The task is to find the biaxial strain in the (100) plane at which ZrHfGe2O8 (P2) has an in-plane stress of -1.89 GPa, to within 0.20 GPa. The calculations use PBE in SIESTA. We can only run the calculation at the following settings: -1, -0.5, +0.5 and +1 %.

We start at +1 % and obtain 1.85 GPa. At this point the value is too high. Recall that more stretching needs more tensile stress. Following this, we move to +0.5 %, which gives 0.92 GPa. Fitting a straight line through the last two results gives about -1.01 %. The next run is at -1 %, as close as we can get, and it gives -1.92 GPa. Since this lies within the tolerance, we stop here.